The workflow calculates the effective hole mass of 9 crystals of space group Pm, one at a time. It stops when a result lies within 0.06 mₑ of 1.73 mₑ. The calculations use r2SCAN+rVV10 in the unnamed code. The crystal structures were relaxed beforehand with rVV10.

Earlier calculations provide the starting data. The table lists the band gap for each candidate.

| candidate | band gap (eV) |
|---|---|
| Cr3WO12 | 1.32 |
| Ge6Sn2Te3Se5 | 0.70 |
| Ge4Te2SeS | 0.86 |
| Ge3SnSe2S2 | 1.25 |
| WMo3O12 | 1.70 |
| Sn4Te2SeS | 0.74 |
| Pb4Te2SeS | 0.78 |
| Bi4Se3S3 | 1.34 |
| Pt2Sn2Se5S3 | 0.61 |

The choice of candidates is guided by earlier results for crystals of space group Pm. In these, the effective hole mass is mostly larger when the band gap is larger.

1. Candidate one is Pb4Te2SeS. It yields 0.18 mₑ.
2. The value falls short of the target. A crystal with a larger band gap is chosen next: WMo3O12, at 1.70 eV. It gives 1.74 mₑ.

The sought crystal has been found. No further candidates are checked.